Finding the share of Cd replaced by Zn for a set lattice parameter a in MnCdTe2 (P312)

The search varies the share of Cd replaced by Zn until the lattice parameter a of MnCdTe2 (P312) matches 7.390 Å within 0.010 Å, using SevenNet-l3i5 in SevenNet. Only the settings 0, 33.3, 66.7 and 100 % are available for this search.

Starting at 100 %, the calculation gives 7.166 Å. The opening run takes the outermost setting and falls short of the target. No setting lies further out, so the next candidate is 66.7 %. It gives 7.231 Å. Continuing the same way, the search tries 0 %, which yields 7.388 Å. This meets the target of 7.390 Å within the tolerance, so no further run follows.